A search was undertaken among 13 tin-doped crystals for a maximum gap near the Fermi level of 1.5 eV, within 0.1 eV. Candidates are treated individually, with r2SCAN+D3(BJ) in the unnamed code. The candidates and their distances to the site's neighbours, as known from earlier calculations, are summarised below.

| candidate | crystal structure | defect | mean distance to neighbours (Å) |
|---|---|---|---|
| AlCuSe2 | I-42d | Sn-doped, cell of 32 atoms | 2.58 |
| CaGe2O5 | Pbam | Sn-doped, cell of 32 atoms | 2.03 |
| Cu3PSe4 | I-42m | Sn-doped, cell of 40 atoms | 2.54 |
| InSe | R3m | Sn-doped, cell of 28 atoms | 2.78 |
| BeAg2SiS4 | I-4 | Sn-doped, cell of 40 atoms | 2.40 |
| GeO2 | P4_2/mnm | Sn-doped, cell of 48 atoms | 2.01 |
| MgZnO2 | P-4m2 | Sn-doped, cell of 32 atoms | 2.21 |
| YSc2InN4 | I-4m2 | Sn-doped, −0.75% biaxial strain in the (001) plane, cell of 40 atoms | 2.27 |
| BaTiO3 | Amm2 | Sn-doped, cell of 40 atoms | 2.07 |
| AlGa3O6 | R3 | Sn-doped, cell of 40 atoms | 2.13 |
| LaAlO3 | R-3c | Sn-doped, cell of 40 atoms | 2.00 |
| GaS | P6_3/mmc | Sn-doped, cell of 32 atoms | 2.53 |
| SiS2 | Ibam | Sn-doped, cell of 48 atoms | 2.38 |

Within tin-doped crystals, earlier results suggest that the maximum gap near the Fermi level is mostly smaller where the distance to the site's neighbours is larger. The candidates are chosen with this in mind.

The first candidate is Sn-doped LaAlO3, whose maximum gap near the Fermi level comes out as 4.5 eV.

The result lies above the target. Accordingly, Sn-doped AlCuSe2 was selected, whose distance to the site's neighbours of 2.58 Å is larger. Its calculation yielded 0.5 eV.

A linear estimate from the last two results suggests a distance to the site's neighbours of roughly 2.44 Å. The closest remaining candidate is Sn-doped BeAg2SiS4, with 2.40 Å, whose calculation yielded 2.2 eV.

Joining the last two results by a straight line gives a distance to the site's neighbours of about 2.47 Å for the target. Among those left, Sn-doped GaS (2.53 Å) is nearest, and its result was 1.5 eV.

This crystal is therefore the one sought, and the search is concluded after four runs.